Calculations with r2SCAN in the unnamed plane-wave code are used to find the share of Mg replaced by Ni for which MgTe (NiAs type) attains a lattice parameter c of 5.33 Å, to within 0.08 Å. The settings considered here are restricted to 0, 66.7, 83.3 and 100 %.

The search is begun at 0 %, where 6.87 Å is found. Since the result at the outermost setting already exceeded the target, only settings on one side were left. The calculation was then repeated with 66.7 %, which gave 5.76 Å. A linear estimate from the last two runs places the target near 93 %. The closest setting available is 100 %, and it yields 5.29 Å. This lies within the tolerance, and the search was concluded after three runs.